Among 13 crystals that contain arsenic, we look for a density of 3.304 g/cm³, allowing 0.100 g/cm³. Candidates are calculated one after another with MACE-MPA-0 in MACE 0.3.16. We list the known mean atomic mass for each candidate here.

| candidate | mean atomic mass (u) |
|---|---|
| Tl3AsSeS2 (Cm) | 119 |
| Ga3Sb2As (I-4m2) | 88 |
| Be2GeSnAs4 (I-4) | 64 |
| Ga4As3P (Pc) | 67 |
| VMnAsP (P3m1) | 53 |
| Al3Ga3As4P2 (P-4m2) | 54 |
| Ba2TaAsO6 (P4/mmm) | 63 |
| Ga2AsP (R3m) | 61 |
| Ca4As2Se (P-6m2) | 56 |
| Eu3Zn6As4P2 (C2/m) | 81 |
| Al12BiSb4AsP6 (Cm) | 53 |
| Ga2In3Sb4As (R3m) | 105 |
| Al4As3P (Pc) | 45 |

Earlier results for crystals that contain arsenic show that those with a higher mean atomic mass mostly have a higher density, which guides our choice among them.

We start with Tl3AsSeS2, which gives 6.552 g/cm³. The result is above the target. Next is Ga4As3P, with a lower mean atomic mass of 67 u, giving 4.848 g/cm³. To bring the value down, the search moves to a lower mean atomic mass and takes Al4As3P (45 u), which gives 3.331 g/cm³. This is the crystal we were after, which completes the search.